The question was which of 12 films that contain carbon had a work function of 3.682 eV, within 0.050 eV. The work function was calculated with PBE in Quantum ESPRESSO 7.5, one candidate at a time. The table below lists the mean nearest-neighbour distance of the candidates, taken from earlier calculations.

| candidate | crystal structure | film | mean nearest-neighbour distance (Å) |
|---|---|---|---|
| Ti4C3N(11-20) | R-3m | 7.6 Å | 2.0770 |
| Nb2CO(10-10) | R-3m | 4.6 Å | 2.0605 |
| MoC(11-20) | – | 7 Å, C at the surface | 2.1151 |
| ZrTiCS(11-20) | R3m | 8.4 Å | 2.2182 |
| ZrTaCN(11-20) | P3m1 | 4.7 Å | 2.0744 |
| Hf2TaC3(001) | I4/mmm | 6.9 Å | 2.2319 |
| TaNbC2(11-20) | P-6m2 | 6.1 Å | 2.1113 |
| TiSiC2(11-20) | P3m1 | 4.8 Å | 1.8891 |
| NbC(001) | rock salt | 6.7 Å | 2.1690 |
| Si5Ge3C2(100) | I-4m2 | 7.1 Å | 2.0953 |
| ZrTa2C3(010) | Pmmn | 4.6 Å | 2.1849 |
| HfTiCN(110) | P4/mmm | 4.5 Å | 2.1404 |

For films that contain carbon, earlier work had found that the work function tended to be smaller when the mean nearest-neighbour distance was larger. This served as a guide in choosing candidates.

1. The first crystal calculated was Nb2CO(10-10). Its work function came out at 4.309 eV.
2. This was too high, so a crystal with a larger mean nearest-neighbour distance was taken next: NbC(001), whose mean nearest-neighbour distance was 2.1690 Å. It gave 3.563 eV.
3. A linear estimate from the last two results placed the target near a mean nearest-neighbour distance of 2.1517 Å. The closest remaining candidate was HfTiCN(110), with 2.1404 Å, which gave 2.717 eV.
4. The calculation for HfTiCN(110) went against the rule of thumb and led away from the target. Evidently more than the mean nearest-neighbour distance mattered. The search went on. As the value was below the target, ZrTaCN(11-20) was calculated next, having a smaller mean nearest-neighbour distance, 2.0744 Å. It gave 3.684 eV.

The crystal ZrTaCN(11-20) met the target with 3.684 eV, after four runs.